This section finds the pressure that gives NiSb (NiAs type) a mean nearest-neighbour distance of 2.562 Å, within 0.006 Å. All runs used PET-OMat-S as implemented in UPET 0.3.1. Only 0, 5, 10, 15 and 20 GPa are available as settings for the runs.

At 10 GPa, the result is 2.534 Å. The current result is too low. Because pressure usually brings the atoms closer together, the search moved to 5 GPa, which gave 2.565 Å. The result is close enough to 2.562 Å, so no further runs were needed.